Suppose we want a crystal with a band gap of 0.89 eV, give or take 0.07 eV, among 15 crystals of space group R3m. We calculate the band gap of the candidates one by one with r2SCAN+D3(BJ), using VASP. Keep in mind that a different method, PBE, was used to relax the crystal structures before these calculations were done. We do not need to calculate the mean atomic mass, because it is already known for all candidates, and the table lists it.

| candidate | mean atomic mass (u) |
|---|---|
| Al3BSb3As | 66 |
| KNaLi2I2Cl2 | 50 |
| Cd6HgTe7 | 126 |
| Al4AsP3 | 34 |
| In2CS | 68 |
| SrLi4TeC | 36 |
| AlGaBiSb | 107 |
| GaIn3Sb2As2 | 101 |
| Al2TeC | 48 |
| GaInSb2 | 107 |
| Ga2In3As3N2 | 74 |
| Ga3In4P7 | 63 |
| Ga5As4P | 68 |
| Ga3In4Sb7 | 109 |
| AlGaSbAs | 73 |

Among crystals of space group R3m, earlier results show that the band gap is mostly smaller when the mean atomic mass is higher. This guided which candidate we tried.

The first candidate is Ga3In4Sb7, and its band gap comes out as 0.00 eV. That is too low. The next candidate should have a lower mean atomic mass, so we choose Ga2In3As3N2, with 74 u, and obtain 0.00 eV. Since we are below the target, we look for a lower mean atomic mass. For KNaLi2I2Cl2 it is 50 u, and the result is 4.07 eV. That lies above the target, so we move to AlGaSbAs, which has a higher mean atomic mass of 73 u. The calculation gives 0.68 eV. We need to bring the value up, so the next crystal should have a lower mean atomic mass. We pick In2CS (68 u) and get 0.00 eV. Against the rule of thumb, In2CS takes us further from the target. The mean atomic mass is clearly not the whole story, but the search goes on. Since we are below the target, we look for a lower mean atomic mass. For Ga3In4P7 it is 63 u, and the result is 0.91 eV. This crystal fulfils the target of 0.89 eV. It is the one we were looking for, found after six runs.